# BaAlSiH (P3m1): the biaxial strain in the (0001) plane needed for a wanted volume per atom

Question: what biaxial strain in the (0001) plane gives BaAlSiH (P3m1) a volume per atom of 19.775 Å³, within 0.030 Å³? The runs below use PBEsol as implemented in Quantum ESPRESSO 7.5. The settings I can compute are limited to -2.4, -1.6, -0.8 and 0 %.

At 0 %, the result is 20.347 Å³. So far the result is too high. Because stretching a crystal usually gives it more volume, the next run used -1.6 %. It gives 19.970 Å³.

A linear estimate from the two latest runs gives about -2.43 %. The closest setting I can use is -2.4 %. It gives 19.779 Å³. This meets the target within the tolerance, which ends the search after three runs.